For AlInSbP (R3m), the thickness of a film with (11-20) faces was sought at which the ionisation energy equals 4.89 eV, within 0.03 eV. The answer was obtained from r2SCAN calculations in the unnamed code. All structures used here had first been relaxed with PBEsol. The answer has to be looked for among 4.2, 6.3, 8.4 and 10.5 Å, since runs are possible at these settings only.

A value of 5.58 eV was obtained from the first run, at 4.2 Å.
Since the first run already used an extreme setting and its value came out too high, the search could only continue in one direction. The next run was made at 8.4 Å, which gave 5.14 eV.
The step brought the value closer, but not close enough, so 10.5 Å was tried next, further in the same direction. It gave 4.89 eV.
This agrees with the target of 4.89 eV within the tolerance. In total, three runs were made.